The question here concerns SiGe3 (P3m1): what thickness of a hydrogen-capped film with (11-20) faces brings its minimum direct gap to 1.319 eV, give or take 0.060 eV? Calculations with PBEsol, carried out in Quantum ESPRESSO 7.5, provide the answer. The settings available for the runs are limited to 5.9, 7.9, 9.9 and 11.8 Å.

At 7.9 Å, the initial run gives a value of 1.698 eV. Because the value exceeds the target and one point alone does not reveal the trend, we add a run at 9.9 Å, which yields 1.309 eV. At 9.9 Å we obtain 1.309 eV, close enough to 1.319 eV, so the search is complete after two runs.